Using PBE in GPAW, I look for the biaxial strain in the (0001) plane at which InSb (wurtzite) reaches a mean nearest-neighbour distance of 2.83 Å, within 0.01 Å. The settings I can compute are limited to -1.6, -0.8, 0, +0.8 and +1.6 %.

Run one, at 0 %: 2.86 Å. So far the result is too high. Because stretching a crystal usually moves its atoms apart, the next run used -0.8 %. It gives 2.85 Å. Fitting a straight line to the last two runs, I expect the target near -2.40 %. The run at -1.6 %, the nearest option, gives 2.83 Å. The value is close enough to 2.83 Å, so I end the search after three runs.